We searched for the strain along [001] under uniaxial stress at which the uniaxial stress of TiSiO4 (P2) equals -0.61 GPa to within 0.10 GPa. All runs used PBEsol as implemented in the unnamed code. Only the settings -3, -1.5, +1.5 and +3 % can be computed.

The initial run at +3 % resulted in 1.42 GPa. So far the result is too high. It is known that more stretching needs more tensile stress. The search therefore moves to +1.5 %. There the value is 0.63 GPa.

A linear estimate from the last two runs places the target near -0.9 %. We used the nearest available setting, -1.5 %, and obtained -0.58 GPa. This meets the tolerance. In total, the search required three runs.